### How the share of Mg replaced by Li controls the lattice parameter c of MgAg (CsCl type)

The question is this. At which share of Mg replaced by Li does the lattice parameter c of MgAg (CsCl type) reach 5.428 Å, within 0.020 Å? Calculations with PBE+D4 in CP2K will answer it. Only the settings 0, 33.3, 66.7 and 100 % can be computed. Values between them are not available.

The search starts at 33.3 %, which gives 5.675 Å. This is too high. One run does not show which way to go. A second run is therefore made at 0 %. It gives 5.748 Å. This step took us in the wrong direction. A run at 100 %, on the other side, gives 5.424 Å. This lies within the tolerance of the target, so the search ends.